# Volume per atom of NbB2 (P6/mmm) as a function of biaxial strain in the (11-20) plane

The aim is to find the biaxial strain in the (11-20) plane at which the volume per atom of NbB2 (P6/mmm) reaches 9.37 Å³, within 0.02 Å³. This is determined with PBEsol calculations in Quantum ESPRESSO. Runs are available at -1, 0, +1 and +2 % and at no intermediate or further settings.

A first run at 0 % results in 9.09 Å³. So far the result is too low. From physics, stretching a crystal usually gives it more volume. Accordingly, +1 % was run next, and it gave 9.23 Å³.

A straight line through the last two runs reaches the target at about +2.0 %. The nearest available setting is +2 %, which gives 9.37 Å³. This meets the target within the tolerance. The search stops here, with three runs made in total.